From a set of 12 crystals that contain silicon, a crystal with a minimum direct gap of 4.0 eV, within 0.1 eV, is to be found. For this, PBEsol calculations in GPAW are carried out on one candidate after another. For all candidates, the mean atomic mass is available beforehand, as listed below.

```
candidate	mean atomic mass (u)
Zr2TiSiO8 (I-4)	32
Si3GeC4 (Cm)	26
Si2SnPbO8 (Pm)	43
InCuSi2O6 (R3)	33
MgZnSi2N4 (P2_1)	25
Si2PbC3 (P3m1)	50
SiSn (Amm2)	73
Si2CN4 (Aea2)	18
Si4GeSnO12 (C2)	28
Li2ZnSiS4 (I-4)	29
Si5Ge (Pmma)	36
SiGe2PbO8 (P3m1)	42
```

Earlier results for crystals that contain silicon show that those with a higher mean atomic mass mostly have a smaller minimum direct gap. This guides the choice of candidates.

The first crystal taken up is Zr2TiSiO8, and its minimum direct gap is found to be 3.4 eV. Since the value falls short of the target, the next candidate should have a lower mean atomic mass. The calculation for Si3GeC4, whose mean atomic mass is 26 u, gives 2.7 eV. The result for Si3GeC4 departs from the expected trend and lies further from the target. This indicates that the mean atomic mass alone does not govern the outcome. The search proceeds nonetheless. Because the result lies below the target, the choice falls on a crystal with a lower mean atomic mass, namely Si2CN4 (18 u). The calculated value is 4.3 eV. From the last two results, a straight line gives a mean atomic mass of about 20 u as the estimate for the target. The candidate closest to it among those remaining is MgZnSi2N4 (25 u), for which the calculation gives 4.0 eV. This satisfies the tolerance, so the crystal is the one sought. The search required four runs in total.